Setting the density of states near the Fermi level of Ti2AlGa (Pmmm) by variation of thickness of a film with (110) faces

The question is at which thickness of a film with (110) faces the density of states near the Fermi level of Ti2AlGa (Pmmm) reaches 1.63 states/eV per atom, within 0.03 states/eV per atom. Calculations with RPBE in VASP are used to answer it. Prior to these calculations, all structures had been relaxed using PBE. Calculations could be carried out only at the following settings: 4.6, 6.9, 9.3 and 11.6 Å.

Starting at 6.9 Å, the calculation yielded 1.16 states/eV per atom.
The value falls short of the target, and one run alone does not indicate the direction. A second run at 4.6 Å gave 1.62 states/eV per atom.
The target is thus met within the tolerance, and the search concludes.